Objective: find the biaxial strain in the (001) plane at which the strain normal to the plane of V2CoNiSi2 (P-4m2) reaches -1.098 % within 0.100 %. Each run is a MACE-MPA-0 calculation in MACE. Runs are available only at the following settings: -1, -0.5, +0.5 and +1 %.

The first run is made at -1 % and gives 1.132 %. As a crystal that is stretched in a plane usually gets thinner across it, a value that is too high indicates on which side to continue. The next run uses -0.5 % and yields 0.557 %. A straight line through the last two runs reaches the target at about +0.94 %. The nearest available setting is +1 %, which gives -1.058 %. This meets the target within the tolerance, which concludes the search.